The question is which of 12 crystals that contain sulfur has an elastic constant C12 of 70.6 GPa, to within 2.0 GPa. The elastic constant C12 is calculated for one candidate at a time with r2SCAN+D3(BJ) in the unnamed plane-wave code. Values of volume per atom already calculated for the candidates:

```
candidate             volume per atom (Å³)
NiS2 (P6_3mc)                        16.11
LiCuS (half-Heusler)                 13.71
Mo4TeS7 (P3m1)                       18.70
In4Se3S (P3m1)                       28.86
PtS2 (CdI2 type)                     18.53
CS2 (rutile)                         26.93
GeSeS (P3m1)                         21.28
PtSnS4 (P3m1)                        21.07
SnSeS (P3m1)                         24.62
Al4TeSeS2 (P3m1)                     24.73
GeS2 (P4_2/nmc)                      22.18
Zn2Cd4TeS5 (P3m1)                    24.50
```

Earlier results for crystals that contain sulfur show that those with a larger volume per atom mostly have a lower elastic constant C12, which guides the choice here.

Starting with Al4TeSeS2: 27.4 GPa. Too low. Moving to a smaller volume per atom, we try NiS2 (16.11 Å³), which gives 71.5 GPa. This crystal meets the target of 70.6 GPa, so no further candidates need checking.